### Al2BAs3 (I-4m2): biaxial strain in the (110) plane needed for a given minimum direct gap

At which biaxial strain in the (110) plane does Al2BAs3 (I-4m2) have a minimum direct gap of 1.57 eV? Tolerance 0.01 eV. Runs use HSE06 in VASP 6.6.1. Note on geometry. Relaxed earlier with PBEsol, a different method. Settings are limited to -1.5, -1, -0.5 and 0 %. Other values cannot be run.

At 0 % the value is 1.61 eV. The first run used the setting at one end of the range. Its value was too high. Only settings on one side are left, so -0.5 % is next. It gives 1.57 eV. The result is within the tolerance. The search is finished after two runs.